Identifying a crystal with a specified formation energy among crystals of space group R3m

The formation energy of 11 crystals of space group R3m is calculated one candidate after another with r2SCAN+D3(BJ) in VASP 6.6.1, until one is within 0.05 eV/atom of −1.84 eV/atom. From earlier calculations, the volume per atom of each candidate is known. The values are given in the following table.

```
candidate       volume per atom (Å³)
NbSe2                         21.974
Sc4Sb3AsTe4Se8                26.636
ZnSiO3                        10.212
Ga3SbTe6                      28.198
Sc3SbTe6                      30.628
ZnGeO3                        11.387
VSe2                          20.310
TeCO                          26.975
TaSe2                         22.102
SiP                           20.251
Bi7As                         34.196
```

Earlier results for crystals of space group R3m show that those with a larger volume per atom mostly have a higher formation energy. This was used to guide the choice.

The search begins with TaSe2, which gives −0.92 eV/atom.

The result is too high, so a crystal with a smaller volume per atom is chosen next: ZnSiO3, with 10.212 Å³. It gives −1.86 eV/atom.

This crystal is therefore the one that was looked for.